# Setting the maximum zone-centre phonon frequency without LO shift of SnSiO4 (Cmmm) by adjusting the biaxial strain in the (001) plane

At what biaxial strain in the (001) plane does SnSiO4 (Cmmm) get a maximum zone-centre phonon frequency without LO shift of 880.1 cm⁻¹, within 3.0 cm⁻¹? Calculations with r2SCAN in the unnamed code answer that. As for the grid, it covers -3, -2, -1 and 0 % and nothing in between, since no other settings could be run.

A first run at 0 % yields 858.3 cm⁻¹. With the first run at the end of the range already too low, the search could only move one way. Running -2 % gave 900.8 cm⁻¹. Drawing a straight line through the last two points puts the target near -1.0 %. At -1 %, the closest setting available, the result is 879.2 cm⁻¹. Close enough: the result is within tolerance, and three runs were needed in total.